The strain along [010] under uniaxial stress at which the transverse strain of MnFe2Ni7Pd2 (Pmm2) reaches -0.453 %, within 0.050 %, is determined from calculations with PBE in VASP. The set of settings for which runs are possible is limited to -1.6, -0.8, +0.8 and +1.6 %.

The initial run is performed at +1.6 % and gives -0.549 %. It is known that a crystal that is stretched in one direction usually shrinks across it. With the value so far too low, +0.8 % was therefore calculated next, giving -0.280 %. The search was ended without a match. Although -0.453 % lies between the results of +0.8 % and +1.6 %, adjacent in the set of available settings, both deviate by more than the tolerance. The nearest value, -0.549 %, was obtained with +1.6 %, and interpolation places the target at about +1.31 %.